For TiCoSi (Pnma) we search for the strain along [010] under uniaxial stress that gives a transverse strain of 1.0 % within 0.1 %. Each run is a PBE calculation in VASP. Calculations can be done at -3, -1.5, +1.5 and +3 %, and at no other setting.

Our first setting is +1.5 %. It gives -0.5 %. Our last value was too low, and since a crystal that is stretched in one direction usually shrinks across it, we know where to look next. The run at -1.5 % gives 0.5 %. Drawing a straight line through the last two points puts the target near -3.0 %. So we go to -3 %, which gives 1.0 %. This is close enough to the target of 1.0 %, and the search stops after three runs.

For reference, here are all the runs from this entry, in the order they were done.

| strain (%) | transverse strain (%) |
|---|---|
| 1.5 | -0.5 |
| -1.5 | 0.5 |
| -3 | 1.0 |